In this part I wanted to find out at which share of Ca replaced by Sr the mean nearest-neighbour distance of CaS (rock salt) reaches 2.993 Å, within 0.008 Å. To answer this I ran calculations with PBEsol in VASP. My calculations are limited to the settings 0, 25, 50, 75 and 100 %.

At 50 %, where I began, the value came out as 2.911 Å. The first result was too low. To see which direction would bring it up, I also calculated at 0 % and got 2.819 Å. I drew a straight line through my last two results, which crosses the target near 95 %. The nearest setting available was 100 %, giving 2.988 Å. That is close enough to the target of 2.993 Å, and the search ended after three runs.